Substitution energy of rhenium-doped crystals: search for a target value

Which of 13 rhenium-doped crystals has a substitution energy of 4.3 eV, within 0.3 eV? The substitution energy is calculated with HSE06 in the unnamed plane-wave code, one candidate at a time.

Earlier calculations provide the distance to the site's neighbours of all candidates. They are listed here.

```
candidate   crystal structure                      defect  mean distance to neighbours (Å)
AlRu                CsCl type  Re-doped, cell of 32 atoms                            2.552
W2B                    I4/mcm  Re-doped, cell of 24 atoms                            2.746
Ta3N5                    Cmcm  Re-doped, cell of 48 atoms                            2.065
ZrO2                 P4_2/nmc  Re-doped, cell of 48 atoms                            1.990
MoN                    P6_3mc  Re-doped, cell of 32 atoms                            2.149
SiC                    P6_3mc  Re-doped, cell of 32 atoms                            1.990
PtSi                     Pnma  Re-doped, cell of 32 atoms                            2.638
MnAl12                   Im-3  Re-doped, cell of 52 atoms                            2.697
NbN                 NiAs type  Re-doped, cell of 36 atoms                            2.140
Mn2Al                  I4/mmm  Re-doped, cell of 27 atoms                            2.467
GeTe                      R3m  Re-doped, cell of 54 atoms                            2.775
Cu2ZnSnSe4              I-42m  Re-doped, cell of 40 atoms                            2.386
SnS2                    Fd-3m  Re-doped, cell of 24 atoms                            2.426
```

Earlier results for rhenium-doped crystals show that those with a larger distance to the site's neighbours mostly have a lower substitution energy. This trend guided the choice of candidates. A first calculation for Re-doped NbN yields 3.8 eV. With the value too low, the next candidate is Re-doped Ta3N5, with a smaller distance to the site's neighbours (2.065 Å). It yields 4.5 eV. The search ends with this crystal, which meets the target of 4.3 eV after two runs.